The task is to find the biaxial strain in the (100) plane at which TiSi2O6 (C222) has a volume per atom of 15.39 Å³, within 0.02 Å³. The runs use rigid-ion Morse in LAMMPS. The calculations can be done at -2.25, -1.5, -0.75 and 0 % and at no other setting.

Start at 0 %. Result: 15.52 Å³. Because stretching a crystal usually gives it more volume and the current value is too high, the next setting to try is -0.75 %. This yields 15.40 Å³. That meets the tolerance, and the search stops after two runs.